### Selecting from crystals that contain oxygen by effective electron mass

We search 14 crystals that contain oxygen for an effective electron mass of 0.60 mₑ. The tolerance is 0.09 mₑ. Candidates are calculated one after the other with TPSS in VASP. Structural relaxation was done separately, with PBEsol.

The minimum direct gap of the candidates, from earlier calculations, is listed below.

| candidate | structure | minimum direct gap (eV) |
|---|---|---|
| MgZn2In2O6 | R3m | 1.035 |
| Si2SnPbO8 | Pm | 0.960 |
| Mg2SnH2O5 | Imm2 | 2.623 |
| Cd2Sb2O7 | Fd-3m | 0.776 |
| Lu2AlBiO6 | I4/m | 2.039 |
| NaClO3 | P2_1/m | 5.400 |
| Sr2VAlO6 | Fm-3m | 1.421 |
| LaAs3O8 | Cm | 2.697 |
| Ca4As2O | I4/mmm | 1.482 |
| In8SiGeO16 | P-1 | 1.327 |
| AlGa3O6 | Cm | 2.849 |
| Li2TaNbO6 | R-3 | 3.123 |
| BaV2Ni2O8 | R-3 | 1.432 |
| BaSrTi2O6 | Pm | 2.361 |

Among crystals that contain oxygen, those with a larger minimum direct gap mostly have a larger effective electron mass, according to earlier results. The search uses this trend.

1. First, Cd2Sb2O7: the effective electron mass is 0.20 mₑ.
2. Since this is too low, a crystal with a larger minimum direct gap is taken next: In8SiGeO16, with a minimum direct gap of 1.327 eV, which gives 0.22 mₑ.
3. Below the target, the search moves to a larger minimum direct gap and takes Ca4As2O (1.482 eV). This gives 0.27 mₑ.
4. Since the value is too low, we try Lu2AlBiO6. Its minimum direct gap of 2.039 eV is larger. The result is 0.49 mₑ.
5. A linear estimate from the last two results points to a minimum direct gap near 2.318 eV. The closest remaining candidate is BaSrTi2O6 (2.361 eV). Its result is 0.65 mₑ.

The tolerance is met. The search is complete after five runs.